Matching a wanted Young's modulus within a set of crystals of space group P-42m that contain phosphorus

Which of these 8 crystals of space group P-42m that contain phosphorus has a Young's modulus of 263.72 GPa, within 6.00 GPa? To find out, we calculate the Young's modulus candidate by candidate, with PBE in VASP 6.6.1.

Earlier calculations provide the mean nearest-neighbour distance of every candidate, which we collect here.

| candidate | mean nearest-neighbour distance (Å) |
|---|---|
| Ga4SbAs2P | 2.48 |
| B4Sb2AsP | 2.10 |
| AlGaIn2P4 | 2.44 |
| Ga4SbAsP2 | 2.46 |
| Al4SbAs2P | 2.47 |
| Al4Sb2AsP | 2.51 |
| Al4SbAsP2 | 2.46 |
| B4SbAs2P | 2.06 |

For crystals of space group P-42m that contain phosphorus, earlier results suggest a simple trend: the mean nearest-neighbour distance and the Young's modulus tend to move in opposite directions, so a larger mean nearest-neighbour distance mostly means a lower Young's modulus. We let this trend guide the search. Our starting candidate is Al4Sb2AsP. Its Young's modulus turns out to be 87.41 GPa. Since the value is too low, the next candidate should have a smaller mean nearest-neighbour distance. We take B4Sb2AsP, with 2.10 Å, which gives 241.22 GPa. This is too low, so we turn to a crystal with a smaller mean nearest-neighbour distance: B4SbAs2P, whose mean nearest-neighbour distance is 2.06 Å. It gives 267.53 GPa. The result lies within the tolerance, which makes this the crystal sought. No further candidates need to be checked.